The candidates are 8 crystals that contain germanium. The goal is a maximum atomic spin moment of 1.04 μB, within 0.08 μB. Each candidate is calculated separately with WC in GPAW. Before these calculations, the structures had been relaxed with PBEsol. Each candidate has a density of states near the Fermi level from earlier calculations. These values are collected in the following table.

| candidate | structure | DOS within 0.2 eV of the Fermi level (states/eV per atom) |
|---|---|---|
| VZn2Ge2 | Imm2 | 0.783 |
| Zn2CrGe2 | Imm2 | 0.380 |
| Fe2CoGe | F-43m | 0.456 |
| Co2Ni2SiGe | P3m1 | 0.768 |
| FeGe | P2_13 | 0.861 |
| LaVGe4 | F222 | 0.663 |
| CrFeSiGe | P2_1 | 0.880 |
| MnZn2Ge2 | Imm2 | 0.432 |

Earlier results for crystals that contain germanium show that those with a higher density of states near the Fermi level mostly have a smaller maximum atomic spin moment. This guides the choice of candidates.

CrFeSiGe is calculated first. It gives 0.66 μB. The target is higher than this result. The next choice is VZn2Ge2, whose density of states near the Fermi level is lower, at 0.783 states/eV per atom. It gives 1.48 μB. A straight line through the last two results puts the target at a density of states near the Fermi level of about 0.835 states/eV per atom. Among the remaining candidates, FeGe comes nearest, at 0.861 states/eV per atom. It gives 1.06 μB. Its result matches the target of 1.04 μB within the tolerance. This crystal is the one sought.